At which biaxial strain in the (001) plane does the in-plane stress of LiAl (Fd-3m) come to -1.6 GPa within 0.1 GPa? This was determined from a series of PBEsol calculations performed with the unnamed plane-wave code. Runs are available at -2, -1, +1 and +2 % and at no other settings.

A calculation at -1 % gives a value of -0.6 GPa. The value obtained so far is too high. Since more stretching needs more tensile stress, the next run was made at -2 %, which gives -1.6 GPa. This meets the target within the tolerance, and the search is therefore complete.